Which of the crystals that contain nitrogen has the wanted formation energy?

Here the question was which of 11 crystals that contain nitrogen reaches a formation energy of −0.58 eV/atom, to within 0.05 eV/atom. The candidates were done one after another with PBEsol in SIESTA 5.4.2.

Previous calculations provide the volume per atom of all candidates, as follows:

| candidate | volume per atom (Å³) |
|---|---|
| ZrHfTi2N4 (Pmmm) | 10.654 |
| KN3 (R-3m) | 20.394 |
| YScInN3 (I4mm) | 12.898 |
| AlGaPN (P3m1) | 15.232 |
| TiNbN2 (P-6m2) | 10.152 |
| GaAl3N4 (P-4m2) | 10.784 |
| Nb5C2N3 (R-3m) | 10.825 |
| CdSiN2 (R3m) | 12.236 |
| Ti3AlN (Pm-3m) | 13.739 |
| Ga4As2PN (Amm2) | 19.292 |
| WMoN2 (P-6m2) | 10.067 |

A helpful pattern from earlier work on crystals that contain nitrogen is that those with a larger volume per atom mostly have a higher formation energy. We can use that to decide which candidate to try.

Starting with Ti3AlN, the calculated formation energy is −1.14 eV/atom.

The value is too low. Going to a larger volume per atom leads to AlGaPN at 15.232 Å³, which gives −0.59 eV/atom.

That is close enough to −0.58 eV/atom, so the search stops with this crystal.